Searching among crystals that contain silicon for a crystal with a chosen Young's modulus

Among 9 crystals that contain silicon, one with a Young's modulus of 94.2 GPa within 7.0 GPa is sought. The calculations use PET-OMat-S in UPET 0.3.1, one candidate at a time. Earlier calculations already provide volume per atom for all candidates, summarised in this table.

```
candidate           volume per atom (Å³)
Si7C (P-43m)                      17.523
IrRu3Si4 (Pm)                     13.732
ZrSi7Ge3C5 (Pm)                   13.748
Si3GeSnC (Cm)                     19.204
CoNi2Pt4IrSi8 (Cm)                14.056
Zr2HfMoSi4 (Pm)                   16.635
Si4Ge7Pb3 (Cm)                    26.197
Pt3Si2 (Cmcm)                     15.228
Ta3Si4Ge2 (C2)                    15.272
```

For crystals that contain silicon, earlier results indicate that Young's modulus mostly falls where volume per atom is larger. The search uses this to pick candidates.

A first calculation on CoNi2Pt4IrSi8 yields 204.0 GPa. Since the result is above the target, Si3GeSnC is chosen next for its larger volume per atom of 19.204 Å³. Its result is 99.1 GPa. That matches 94.2 GPa closely enough, so the search stops after two runs.